Which of 10 crystals that contain oxygen has an electronic permittivity of 7.194, within 0.100? The electronic permittivity is calculated with PBE in VASP, one candidate at a time.

Each candidate's band gap is known from earlier calculations and appears in the following table.

| candidate | structure | band gap (eV) |
|---|---|---|
| Na2PtO2 | Immm | 1.4 |
| Ca2SiO4 | I4/mmm | 4.4 |
| LiClO4 | Cmcm | 5.7 |
| CeSnO4 | I4_1/amd | 1.5 |
| Ca4SO3 | Pm-3m | 2.9 |
| Ca2ScTaO6 | Pmm2 | 2.9 |
| NaLi2Rh3O6 | C2/m | 1.2 |
| Sr2ScTaO6 | Pmm2 | 1.6 |
| HfSi2SnO8 | I-4m2 | 2.6 |
| Hf2N2O | Cmc2_1 | 3.3 |

For crystals that contain oxygen, earlier results show that the electronic permittivity is mostly lower when the band gap is larger, so the next candidate is chosen with that in mind.

The first candidate is Hf2N2O, and its electronic permittivity comes out as 4.229. Since the value is too low, NaLi2Rh3O6 follows, with its smaller band gap of 1.2 eV. The result is 7.129. That meets the target: NaLi2Rh3O6, with 7.129, found in two runs.